Among 11 crystals of space group P4/mmm, I searched for one whose Debye temperature is 380 K to within 7 K. Each candidate was calculated separately with r2SCAN in GPAW 26.7.0. The candidates and their known mean atomic mass are as follows.

```
candidate,mean atomic mass (u)
SrCa2AsBr3,68.92
TiIn,81.34
MnGa2,64.79
ZrAl,59.10
HfAl,102.74
HfTaGe2,126.17
LiMg,15.62
NbCu,78.23
CrIr,122.11
TiGa,58.80
TiAl,37.42
```

For crystals of space group P4/mmm, earlier results show that a higher mean atomic mass mostly goes with a lower Debye temperature, and I choose the next candidate on that basis.

Starting candidate: ZrAl, result 426 K. To bring the value down, I picked NbCu, with a higher mean atomic mass (78.23 u), and got 340 K. Linear estimate: mean atomic mass of about 69.33 u. Nearest remaining candidate: SrCa2AsBr3, 68.92 u. Result: 266 K. Against the rule of thumb, SrCa2AsBr3 moved away from the target. Since the mean atomic mass does not decide everything, I carried on. Since the value falls short of the target, I took MnGa2, whose mean atomic mass is lower at 64.79 u. The result was 385 K. With this result inside the tolerance, I have found the crystal, after four runs.